## Search among crystals that contain silicon for a crystal with a prescribed minimum direct gap

Calculations with VASP at the r2SCAN+D3(BJ) level were carried out candidate by candidate to find which of 11 crystals that contain silicon has a minimum direct gap of 2.020 eV within 0.200 eV. The crystal structures used in these calculations had previously been relaxed at the PBEsol level.

The previously known mean atomic masses of the candidates are collected in the following table.

```
candidate           mean atomic mass (u)
SiO2 (P3_221)                       20.0
SiO2 (Fddd)                         20.0
SiO2 (P2_13)                        20.0
SiO2 (C222_1)                       20.0
ZnCu2SiTe4 (I-42m)                  91.4
SiGeSn2O8 (Cmm2)                    38.8
SiC (P3m1)                          20.0
Li4SiO4 (Cmcm)                      13.3
In2Si2O7 (C2/m)                     36.2
SnSiO4 (Cmmm)                       35.1
Mg2SiGeO6 (R3)                      24.5
```

Among crystals that contain silicon, a higher mean atomic mass has mostly gone with a smaller minimum direct gap in earlier results, and the choice of candidates is guided by this.

We began with SiO2 (Fddd), whose minimum direct gap comes out as 6.308 eV. As the result is too high, ZnCu2SiTe4 was taken next because of its higher mean atomic mass, 91.4 u, and it gives 0.598 eV. Being too low, this led us to a candidate with a lower mean atomic mass, namely SiGeSn2O8 (38.8 u), for which the calculation gives 2.146 eV. Since this lies within the tolerance, this crystal is the one that was looked for, and three runs were needed in all.